This search covers 8 crystals of space group P6_3/mmc that contain oxygen. The target minimum direct gap is 3.010 eV, within 0.070 eV. Candidates are calculated one after the other with r2SCAN+rVV10 in VASP. The crystal structures were relaxed beforehand with PBE, a different method. Each candidate's mean atomic mass is already available:

| candidate | mean atomic mass (u) |
|---|---|
| ScBiO3 | 60.39 |
| InCuO2 | 52.59 |
| AlInO3 | 37.96 |
| GaInO3 | 46.51 |
| YScO3 | 36.37 |
| YCuO2 | 46.11 |
| ScInO3 | 41.55 |
| YAlO3 | 32.78 |

Earlier data on crystals of space group P6_3/mmc that contain oxygen: mean atomic mass and minimum direct gap mostly move in opposite directions. So a higher mean atomic mass points to a smaller minimum direct gap. This guides the selection. Run 1 is for ScInO3. It gives 2.685 eV. The result is too low. Next is a crystal with a lower mean atomic mass: AlInO3, with 37.96 u. It gives 3.026 eV. This crystal is the one sought. The search ends.